Target: a maximum zone-centre phonon frequency without LO shift of 617.78 cm⁻¹, within 30.00 cm⁻¹. Candidates: 12 crystals that contain boron. Method: PBEsol in Quantum ESPRESSO, one calculation at a time. The table lists the mean nearest-neighbour distance of each candidate. The values come from earlier calculations.

\begin{tabular}{lr}
\hline
candidate & mean nearest-neighbour distance (Å) \\
\hline
AlBN2 (P3m1) & 1.641 \\
Si2BP (I-42d) & 2.079 \\
Mg3PbB (Pm-3m) & 2.507 \\
AlB5N6 (P3m1) & 1.575 \\
AlBN2 (Pmc2\_1) & 1.657 \\
Ba2ZnB2O6 (R-3m) & 1.701 \\
LiBe2BO3F2 (R32) & 1.570 \\
KBe2BO3F2 (R-3c) & 1.593 \\
Ga2BP3 (Imm2) & 2.103 \\
Al3B2As3P2 (R3m) & 2.194 \\
InBSbP (P3m1) & 2.197 \\
InB3P4 (P-4m2) & 2.052 \\
\hline
\end{tabular}

For crystals that contain boron, a larger mean nearest-neighbour distance mostly goes with a lower maximum zone-centre phonon frequency without LO shift. We use this to pick the next candidate. For KBe2BO3F2, the first candidate, the calculation gives 1301.39 cm⁻¹. The last result is too high. So a crystal with a larger mean nearest-neighbour distance is next: Mg3PbB, with 2.507 Å. It gives 532.84 cm⁻¹. The value falls short. The choice moves to a smaller mean nearest-neighbour distance: Al3B2As3P2, at 2.194 Å. It gives 734.69 cm⁻¹. Since the result is too high, the next candidate has a larger mean nearest-neighbour distance. This is InBSbP, with 2.197 Å. Its result: 657.78 cm⁻¹. The search ends without a match. The results so far and the search rule place the wanted mean nearest-neighbour distance between 2.197 Å and 2.507 Å. No untried candidate has a mean nearest-neighbour distance in that range. The closest result was that of InBSbP, at 657.78 cm⁻¹.